# Candidates among crystals that contain tin for a set density

We want a crystal among 12 crystals that contain tin whose density is 4.74 g/cm³ to within 0.20 g/cm³. Each candidate is calculated separately with PET-MAD-S 1.6 in UPET 0.3.1. The candidates and their known mean atomic masses:

```
candidate	mean atomic mass (u)
InAgAuSn (P3m1)	135
Ge9Sn (Imm2)	77
Cu2ZnSnSe4 (I-4)	78
Mg2GeSnN4 (Pc)	37
Sn5PbSe6 (C2/m)	106
Sr4Al3InSn4 (P3m1)	85
InAg2Sn (P4/mmm)	112
Cu2Ag3PdSn2 (Pm)	99
GeSn3O8 (I-42m)	46
CaCdSn2 (Amm2)	97
Si4GeSnC2 (P3m1)	41
AgSn (NiAs type)	113
```

Among crystals that contain tin, a higher mean atomic mass has mostly gone with a higher density in earlier results, and the search uses this.

1. The search starts with InAgAuSn, which yields 9.77 g/cm³.
2. To bring the value down, the next choice has a lower mean atomic mass: GeSn3O8, with 46 u, giving 7.09 g/cm³.
3. This is too high, so the next candidate has a lower mean atomic mass: Mg2GeSnN4, at 37 u. It gives 4.78 g/cm³.

This is the crystal the search was looking for. It took three runs.